Which share of S replaced by Te gives Pb2SeS (Cm) a formation energy of −0.485 eV/atom? The tolerance is 0.002 eV/atom. Runs with PBE in CP2K settle this. The permitted settings are 0, 33.3, 66.7 and 100 %. Runs at other settings are not possible.

The first run, at 0 %, gives −0.526 eV/atom. The opening run used the extreme setting at one end. Its value lay below the target. The remaining candidates all lie on one side of it. Of these, 66.7 % comes next. It yields −0.488 eV/atom.

The trend is right but incomplete. The run at 100 %, further along, gives −0.484 eV/atom. This value counts as a match for the target of −0.485 eV/atom. The search ends here.